Which of these 9 films that contain lead reaches a minimum direct gap of 1.691 eV, within 0.040 eV? Candidates are calculated singly with PBE in VASP 6.6.1.

Start from mean nearest-neighbour distance, known for each candidate from earlier calculations.

```
candidate         crystal structure    film  mean nearest-neighbour distance (Å)
CdPb3S4(11-20)                 R-3m   8.3 Å                                 2.68
PbCO3(001)                     Pnma   4.3 Å                                 1.53
Pb2SeS(11-20)                  R-3m   4.3 Å                                 2.76
Pb2O3(010)                   P2_1/c  11.5 Å                                 2.18
CdPbTe2(100)                 Pmn2_1   9.1 Å                                 3.00
PbS(110)                  rock salt  12.7 Å                                 2.78
SrPbTe2(11-20)                 R-3m   7.1 Å                                 3.25
SnPb2SeS2(11-20)               P3m1   4.3 Å                                 2.71
Pb2TeS(110)                  P4/mmm   6.3 Å                                 2.87
```

Use the trend found earlier for films that contain lead: a larger mean nearest-neighbour distance mostly means a smaller minimum direct gap. The first candidate is PbS(110), with a minimum direct gap of 1.201 eV. To bring the value up, we choose a smaller mean nearest-neighbour distance. SnPb2SeS2(11-20) has 2.71 Å and gives 1.569 eV. The result is below the target, so we move to a smaller mean nearest-neighbour distance and take CdPb3S4(11-20), at 2.68 Å. Result: 1.708 eV. This is the one looked for. It agrees with 1.691 eV within the tolerance.